This section asks which shear strain between [001] and [100] gives AuSn4 (Ccce) a mean nearest-neighbour distance of 2.8875 Å, within 0.0010 Å, and answers it with r2SCAN calculations in VASP 6.6.1. Calculations can be done at 0, +1.8, +3.6 and +5.4 % and at no other setting.

The first run, at 0 %, gives 2.8922 Å. A value that is too high at the outermost setting leaves a single direction open. The search therefore continues with +3.6 % and obtains 2.8853 Å. A straight line through the two latest results crosses the target near +2.5 %. The closest available setting is +1.8 %, and it yields 2.8903 Å. The results for the adjacent settings +1.8 % and +3.6 % enclose 2.8875 Å, yet each lies outside the tolerance. The closest result belongs to +3.6 % and amounts to 2.8853 Å. Joining the two results by a straight line gives an estimate of about +2.8 % for the target.

All runs described in this section are collected in the following table in the order they were carried out.

| strain (%) | mean nearest-neighbour distance (Å) |
|---|---|
| 0 | 2.8922 |
| 3.6 | 2.8853 |
| 1.8 | 2.8903 |